**Density of Ti (bcc) as a function of pressure**

For Ti (bcc), we look for the pressure that brings the density to 5.340 g/cm³, to within 0.040 g/cm³, using PBE calculations in Quantum ESPRESSO 7.5. For this, the options are 0, 5, 10 and 20 GPa, with nothing outside that list.

Run one is at 5 GPa and comes out at 4.815 g/cm³.

So far the result is too low, and pressure raises the density. That points to 10 GPa, and the run there gives 5.003 g/cm³.

A straight line through the last two runs reaches the target at about 19.0 GPa. The nearest available setting is 20 GPa, which gives 5.346 g/cm³.

This result is within tolerance, and the search is done.